### Biaxial strain in its plane required for a given mean nearest-neighbour distance of SnSeS (single layer)

Question: at which biaxial strain in its plane does the mean nearest-neighbour distance of SnSeS (single layer) reach 2.6372 Å, within 0.0020 Å? Calculations with PBEsol in VASP 6.6.1 are used to answer it. Runs are possible only at the following settings: -2, -1, 0, +1 and +2 %.

At 0 %, the first calculation yields 2.6258 Å. +1 % is chosen next because the value so far is too low and stretching a crystal usually moves its atoms apart. It gives 2.6361 Å. With this result inside the tolerance of the target, the search is complete.